This entry looks for a formation energy of -1.6103 eV/atom, to within 0.1000 eV/atom, among 12 crystals of space group Amm2, calculating one candidate at a time with r2SCAN in VASP. From earlier runs, the mean nearest-neighbour distance of each candidate is as follows.

| candidate | mean nearest-neighbour distance (Å) |
|---|---|
| K2PtI3Br | 2.807 |
| SnPbSb2Cl2O4 | 2.378 |
| CdSnSb2 | 2.805 |
| FeNiCu5Pt | 2.517 |
| Zr3HfS8 | 2.532 |
| MgZnSn4O10 | 2.012 |
| LiNi3Cu3Ge | 2.482 |
| Lu3InPt3Sn2 | 2.838 |
| Nb2Ru3MoSi3 | 2.498 |
| CaHf2PbO6 | 2.125 |
| NaLaHf2O6 | 2.139 |
| TaNbWP3 | 2.491 |

Earlier results for crystals of space group Amm2 show that those with a larger mean nearest-neighbour distance mostly have a higher formation energy. This guides the choice among the candidates.

A first calculation on NaLaHf2O6 returns -3.6002 eV/atom.

Since this falls short, a candidate with a larger mean nearest-neighbour distance is chosen: Zr3HfS8 (2.532 Å), which returns -1.5686 eV/atom.

That matches the target within tolerance, and the search ends with this crystal.